**Finding a crystal with the wanted Debye temperature among crystals that contain iridium**

I was looking for one among 11 crystals that contain iridium with a Debye temperature of 235.34 K, to within 5.00 K. Each candidate was calculated in turn in UPET 0.3.1 using PET-OMat-S.

I started from the volume per atom values that earlier calculations had produced for the candidates:

| candidate | structure | volume per atom (Å³) |
|---|---|---|
| CoIr | Pm | 12.9 |
| NiPdIrRuSi8 | P2/m | 15.1 |
| TaIrO4 | Pmmm | 11.5 |
| Co2PtIr | C2/m | 13.3 |
| CoNi2Cu4Ir | Pc | 11.9 |
| GaNiIrBi | Pmn2_1 | 18.3 |
| Co6AgIr | P-6m2 | 12.2 |
| NiIrRu2 | P3m1 | 13.4 |
| Pt5Ir4 | I4/mmm | 15.1 |
| ZnIr3N | Pm-3m | 13.6 |
| PdPt2IrSi4 | Pm | 15.0 |

Earlier results for crystals that contain iridium showed that those with a larger volume per atom mostly had a lower Debye temperature, so I used that to guide the choice.

I started with NiIrRu2, which gave 426.78 K. Too high, so I moved to a larger volume per atom and tried GaNiIrBi, whose volume per atom is 18.3 Å³. The result was 234.29 K. With this crystal inside the tolerance, the search was complete after two runs.